For AlN (zinc blende), runs with PBEsol in GPAW 26.7.0 search for the share of Al replaced by In that brings the maximum zone-centre vibration frequency to 603.57 cm⁻¹, within 20.00 cm⁻¹. Runs are possible only at 0, 25, 50, 75 and 100 %.

At 25 %, the first run gives 673.94 cm⁻¹. Since the value is too high and a single run cannot tell the direction, 0 % is tried next, giving 710.04 cm⁻¹.

From the last two results, a straight line suggests roughly 74 %. The nearest choice is 75 %, which gives 637.29 cm⁻¹. Moving further in the same direction, a run at 100 % yields 561.49 cm⁻¹. Neither 75 % nor 100 % hits the target of 603.57 cm⁻¹ within the tolerance, although the two neighbouring settings bracket it. With 637.29 cm⁻¹, 75 % comes closest. On a straight line between their results, the target falls at about 86 %.